This search covers 12 crystals of space group Im-3. It looks for a formation energy of -1.576 eV/atom, within 0.060 eV/atom. Each run is a PBE+U calculation in VASP 6.6.1 for a single candidate. For each candidate, the mean atomic mass is already known. It is given below.

| candidate | mean atomic mass (u) |
|---|---|
| Mn7TlO12 | 39.0 |
| YCr4Ni3O12 | 33.2 |
| EuRu4P12 | 54.6 |
| YV4Au3O12 | 53.8 |
| PrMn4Fe3O12 | 36.0 |
| YMn4Co3O12 | 33.9 |
| CaMn4Ni3O12 | 31.4 |
| Mn4Ni3AuO12 | 39.2 |
| DyCo3Ni4O12 | 38.3 |
| GdNi4As12 | 75.9 |
| LaCo4Ni3O12 | 37.1 |
| TbCo7O12 | 38.2 |

The choice of candidates relies on earlier results for crystals of space group Im-3. There, the formation energy mostly rises with the mean atomic mass. Those with a higher mean atomic mass mostly have a higher formation energy.

The first candidate is DyCo3Ni4O12. Its formation energy comes out as -1.437 eV/atom.

The value lies above the target. So the next candidate should have a lower mean atomic mass. PrMn4Fe3O12 is chosen, at 36.0 u. Its result is -2.008 eV/atom.

The last result is too low. A crystal with a higher mean atomic mass is next. This is TbCo7O12, with a mean atomic mass of 38.2 u. It gives -1.599 eV/atom.

This crystal is the one sought. The search ends after three runs.